Selecting from single layers that contain sulfur by electron affinity

Among 16 single layers that contain sulfur, we look for one with an electron affinity of 4.1 eV within 0.1 eV, calculating candidates one at a time with PBEsol in CP2K. Previously calculated band gaps of the candidates are given in the table below.

| candidate | band gap (eV) |
|---|---|
| ZrHf2Se3S3 | 0.552 |
| GaS | 2.482 |
| CrS2 | 0.966 |
| Sn3Se4S2 | 0.912 |
| Hf2Se3S | 0.504 |
| Hf2TiSnS8 | 0.493 |
| Hf2TiSe3S3 | 0.148 |
| ZrHfSnS6 | 0.596 |
| Ge2Sb2S5 | 0.550 |
| Hf4Se5S3 | 0.513 |
| TaReSe2S2 | 1.241 |
| BiSbS3 | 0.696 |
| Zr3Se4S2 | 0.497 |
| Sc2Ge2S5 | 0.910 |
| ZrHf4SnS12 | 0.694 |
| Bi6Te6SeS2 | 0.875 |

For single layers that contain sulfur, earlier results indicate that the electron affinity is mostly smaller where the band gap is larger. This guides the choice.

For the first candidate, BiSbS3, the electron affinity is 5.2 eV. Since the result is too high, we turn to a larger band gap and take TaReSe2S2 (1.241 eV). It gives 4.1 eV. This is the crystal sought, and the search ends.